AlGaAg2O4 (C2/m): finding the pressure that gives a chosen band gap

Which pressure brings the band gap of AlGaAg2O4 (C2/m) to 0.330 eV, within 0.020 eV? Calculations with PBEsol, carried out in VASP, settle this. The available runs are limited to 0, 5, 10, 15 and 20 GPa.

A first calculation at 0 GPa gives 0.239 eV. With the first run at the edge of the range and its value too low, one side of the range is closed. The next run is at 10 GPa. Its value is 0.449 eV. A straight line through the last two runs reaches the target at about 4.3 GPa. The nearest available setting is 5 GPa, and it gives 0.341 eV. The tolerance is satisfied. The search therefore ends.